We look for the biaxial strain in the (0001) plane that brings the strain normal to the plane of Ta2C (CdI2 type) to -1.13 %, allowing a tolerance of 0.10 %. The calculations use PBEsol in VASP. Calculations are available only at -2, -1, +1 and +2 %, so the answer has to be one of these settings.

At -1 %, the starting point, the result is 0.60 %. At present the result is too high. We know that a crystal that is stretched in a plane usually gets thinner across it, and this points towards +2 %. That setting gives -1.11 %. The result is therefore acceptable and no further runs are needed.